Among 13 crystals of space group R-3, we look for one whose longitudinal speed of sound comes to 5.9 km/s, with a tolerance of 0.1 km/s. We compute the longitudinal speed of sound candidate by candidate, using MACE-MPA-0 in MACE.

Earlier calculations give the volume per atom of each candidate, as listed below.

| candidate | volume per atom (Å³) |
|---|---|
| Sr2LaIrO6 | 15.17 |
| GaInO3 | 11.54 |
| LaZn2SbO6 | 13.98 |
| La2TiPbO6 | 15.35 |
| La4ZrHf2O12 | 13.90 |
| Zn2SiSnO6 | 10.66 |
| TaAg2AsO6 | 11.55 |
| MgHgC2O6 | 11.05 |
| SiSn3O8 | 10.36 |
| PdPt3Sb8 | 23.51 |
| SnPb3O6 | 15.07 |
| Ni5CuSe6 | 15.88 |
| AlGaB2O6 | 8.60 |

For crystals of space group R-3, earlier results link a larger volume per atom to a lower longitudinal speed of sound in most cases, and this guides the choice.

We start with SiSn3O8, whose longitudinal speed of sound comes out at 7.5 km/s.

Because the result is too high, we move to a larger volume per atom and choose LaZn2SbO6 (13.98 Å³). Its result is 5.7 km/s.

From a linear estimate based on the last two results, we expect the target near a volume per atom of 13.58 Å³. The nearest remaining candidate is La4ZrHf2O12, at 13.90 Å³, which yields 5.6 km/s.

Against the rule of thumb, La4ZrHf2O12 takes us further from the target. The volume per atom alone does not decide the outcome, and we go on. Since the last value is too low, the next candidate is GaInO3, with a smaller volume per atom of 11.54 Å³. We obtain 6.3 km/s.

We fit a straight line to the last two results and obtain a volume per atom of about 12.89 Å³ for the target. The closest remaining candidate, TaAg2AsO6 with 11.55 Å³, gives 5.9 km/s.

The search stops here, after five runs, because this crystal meets the target closely enough.